Calculations with MACE-MPA-0 in MACE are used to find the biaxial strain in the (0001) plane at which La2In (P6_3/mmc) attains a volume per atom of 32.89 Å³, to within 0.07 Å³. Calculations are available only at the settings 0, +1, +2 and +3 %.

At 0 %, the initial run gives 32.46 Å³. It is known that stretching a crystal usually gives it more volume. As the result so far is too low, the search moves to +2 %, where the value is 33.41 Å³.

A linear estimate from the last two results places the target near +0.9 %. The closest setting available, +1 %, yields 32.92 Å³. The result therefore matches the target of 32.89 Å³ within the tolerance, and no further runs are needed.